# Finding the volume per atom that gives Ta (Pm-3m) the pressure we want

This example shows how to search for the volume per atom that brings the pressure of Ta (Pm-3m) to 17 GPa, within 2 GPa. Each run is an LDA calculation in VASP. Runs are possible at 17.01, 17.783, 18.557, 19.314 and 20.876 Å³, and at no other settings in between or beyond these.

Our first calculation is at 19.314 Å³. The result is 1 GPa.

So far the value is too low. Since a smaller volume means a higher pressure, the next setting to try is 18.557 Å³, which gives 8 GPa.

The last two runs define a straight line, which crosses the target near 17.58 Å³. The closest setting on offer is 17.783 Å³. It gives 17 GPa.

The result is close enough to the target value of 17 GPa, so no further runs are needed.